Calculations with PET-OMAD-S, performed in UPET, are used to determine the thickness of a film with (11-20) faces at which Si3C (R3m) attains a mean nearest-neighbour distance of 1.983 Å, to within 0.001 Å. The set of settings at which calculations were possible is limited to 5, 6.7, 8.3 and 10 Å.

The first calculation, at 5 Å, gives 1.981 Å. A value that is too low at an extreme setting leaves only one direction open. Accordingly, 8.3 Å was examined next, and it gave 1.993 Å.

With the target bracketed by the runs at 5 Å and 8.3 Å, the next calculation is made at 6.7 Å, within that interval, yielding 1.983 Å. The calculation at 6.7 Å, giving 1.983 Å, meets the target, and no further runs are required.